This section looks for a crystal among 12 crystals of three elements whose formation energy is -1.50 eV/atom, within 0.07 eV/atom. Candidates are calculated one after another with r2SCAN in VASP 6.6.1.

From earlier calculations, the candidates have the following values of the mean nearest-neighbour distance.

\begin{tabular}{lrr}
\hline
candidate & structure & mean nearest-neighbour distance (Å) \\
\hline
Sn2AsP & R3m & 2.57 \\
Ge3SnO8 & P2 & 1.89 \\
ZnSnSb2 & I-42d & 2.69 \\
Hf2SiN4 & spinel & 1.93 \\
Ge8Te5Se3 & Cm & 2.72 \\
In7Au4Sb & P-43m & 2.85 \\
Mg3TeSe2 & P3m1 & 2.60 \\
HfCoSb & half-Heusler & 2.70 \\
Nb2V3C5 & I4/mmm & 2.10 \\
TaW3Si8 & C2/m & 2.62 \\
LaZn3O4 & P-43m & 2.08 \\
LiAsSe2 & R3m & 2.72 \\
\hline
\end{tabular}

Within crystals of three elements, earlier results point to a higher formation energy for those with a larger mean nearest-neighbour distance, in most cases. This serves as a guide in the search.

The search begins with HfCoSb, which gives 0.32 eV/atom. Too high. The search turns to Hf2SiN4, whose mean nearest-neighbour distance of 1.93 Å is smaller, and finds -1.51 eV/atom. The search ends here, since this crystal meets the target of -1.50 eV/atom.